### Target band gap within a set of crystals of space group R3

This report tracks a search among 13 crystals of space group R3 for a band gap of 5.1 eV within 0.2 eV, using r2SCAN in VASP 6.6.1, one candidate per run. Structures come from an earlier relaxation with PBE. Known mean atomic masses of the candidates:

```
candidate,mean atomic mass (u)
Mg2HfSiO6,35
ScMnBi2O6,61
Al2RuBiO6,46
Pd4Se3S5,69
Y3AlO6,39
TiMn2BiO6,46
MgZnGe2O6,33
MgZnSi2O6,24
NaLiTa2O6,49
ZnCdSn2O6,51
MgSeO,40
Ni3IrSi4,60
MgZnSn2O6,42
```

For crystals of space group R3, earlier results link a higher mean atomic mass mostly to a smaller band gap. The next candidate is chosen accordingly.

The first candidate is MgSeO, with a band gap of 1.7 eV. The result is below the target, so the next candidate has a lower mean atomic mass. MgZnGe2O6, at 33 u, gives 3.4 eV. The last two results, joined by a straight line, point to a mean atomic mass near 26 u. Among those left, MgZnSi2O6 at 24 u is closest, and it gives 5.1 eV. The target of 5.1 eV is met, and the search ends with this crystal.